Among 12 films with (11-20) faces, we seek one with an electron affinity of 3.317 eV (within 0.050 eV). Candidates are calculated singly, with r2SCAN in the unnamed code, until one meets this. The calculations use structures that had previously been relaxed with PBEsol. Each candidate's band gap, known from earlier work of this kind, is given in the table that follows.

| candidate | crystal structure | film | band gap (eV) |
|---|---|---|---|
| AlIn4Sb2P3(11-20) | R3m | 4.3 Å | 1.865 |
| Mn2TeSe(11-20) | R3m | 8.5 Å | 0.383 |
| GaIn3N4(11-20) | R3m | 3.4 Å | 1.521 |
| InCuO2(11-20) | R3m | 3.4 Å | 0.971 |
| AlBiO3(11-20) | R3c | 10.7 Å | 2.567 |
| In2TlP3(11-20) | P3m1 | 8.4 Å | 1.249 |
| GeSn(11-20) | P3m1 | 4.3 Å, H-capped | 1.764 |
| CdSnO3(11-20) | R-3 | 8.2 Å | 1.709 |
| Zn2CdHgS4(11-20) | P3m1 | 3.9 Å | 2.774 |
| Si4GeC(11-20) | P3m1 | 3.6 Å | 0.735 |
| In2SbAs(11-20) | R3m | 6.7 Å | 0.456 |
| YScInN3(11-20) | P3m1 | 10.0 Å | 1.278 |

The choice is guided by earlier results for films with (11-20) faces, in which those with a larger band gap mostly have a smaller electron affinity.

Starting with In2TlP3(11-20), we obtain an electron affinity of 4.095 eV. The result is above the target. We therefore move to a larger band gap and take GeSn(11-20) (1.764 eV), which gives 3.313 eV. Since this agrees with 3.317 eV, the crystal sought has been found, after two runs.